We want to find the pressure at which the lattice parameter b of CrW2MoO12 (Imm2) reaches 7.314 Å, within 0.007 Å. To answer this, we run PBEsol calculations in VASP. The settings open to us are limited to 0, 4, 8 and 16 GPa, so only these can be considered.

We start with 0 GPa and obtain 7.385 Å. We know that pressure usually shortens the lattice parameters. With the current value too high, this points to 4 GPa as the next setting, and the run there gives 7.354 Å. By a linear estimate through the last two runs, the target lies near 9.2 GPa. The run at 8 GPa, the nearest available setting, gives 7.315 Å. The value at 8 GPa, 7.315 Å, lies within the tolerance, and we stop here after three runs.